Calculations at the SevenNet-0 level with SevenNet were used to find the biaxial strain in the (001) plane for which the mean nearest-neighbour distance of ZnCdSeS (Pmm2) equals 2.4567 Å to within 0.0010 Å. No runs are possible at settings other than -1.6, -0.8, 0, +0.8 and +1.6 %.

The first calculation, performed at 0 %, yielded 2.4667 Å. The value obtained so far was too high. Since stretching a crystal usually moves its atoms apart, the search moved to −0.8 %, which gave 2.4617 Å. The target is reached at about −1.60 % according to a straight line through the last two results. At −1.6 %, the closest available setting, 2.4569 Å was found. The target of 2.4567 Å is thus met within the tolerance, and the search was concluded after three runs.